Runs with PBE in Quantum ESPRESSO 7.5 are to find the biaxial strain in the (100) plane at which the in-plane stress of Rb2S3 (Cmc2_1) is -0.222 GPa, within 0.020 GPa. Choice of setting is restricted to -1, -0.5, +0.5 and +1 %.

First run at +0.5 %: 0.103 GPa. The value is too high. Since more stretching needs more tensile stress, the next setting is -0.5 %, which gives -0.114 GPa. A straight line through the last two runs reaches the target near -1.00 %. The nearest available setting is -1 %, which gives -0.228 GPa. Done: -1 % gives -0.228 GPa, close enough to -0.222 GPa, in three runs.